## Search over pressure for a target volume per atom of InBr (Cmcm)

Which pressure gives InBr (Cmcm) a volume per atom of 30.3 Å³ within 0.2 Å³? Calculations with r2SCAN in VASP answer this. Runs are restricted to 0, 1.5, 3 and 4.5 GPa, with no intermediate settings possible.

A first calculation at 0 GPa returns 32.5 Å³. The current value is too high. It is known that pressure lowers the volume per atom. Accordingly, 3 GPa comes next and yields 28.9 Å³.

The last two runs, joined by a straight line, point to about 1.8 GPa. At 1.5 GPa, the nearest setting available, the result is 30.3 Å³. This meets the target within the tolerance, which ends the search.